Here we search among 11 crystals of two elements for a crystal with a Debye temperature of 574.91 K, give or take 20.00 K. Each candidate is calculated separately with PBEsol in GPAW.

The table below gives the mean atomic mass of each candidate, a value we already know before the search begins.

```
candidate    structure  mean atomic mass (u)
NaPb            P4/mmm                   115
AlNi         CsCl type                    43
Si11Ge            Pmm2                    32
Au2Bi      cubic Laves                   201
GaFe         CsCl type                    63
Si3Ge            P-4m2                    39
BAs        zinc blende                    43
Ru3Sb       Cu3Au type                   106
HfSe         NiAs type                   129
NbMo         CsCl type                    94
ZrZn3       Cu3Au type                    72
```

Earlier work on crystals of two elements shows a trend that helps here, since a higher mean atomic mass tends to come with a lower Debye temperature. Following this trend, we can pick the next candidate more sensibly.

Our first choice is AlNi. Its Debye temperature turns out to be 524.99 K. The result is too low. Following our rule, we turn to Si11Ge, which has a lower mean atomic mass of 32 u, and obtain 582.94 K. This crystal therefore meets the target of 574.91 K within the tolerance, and the search stops after two runs.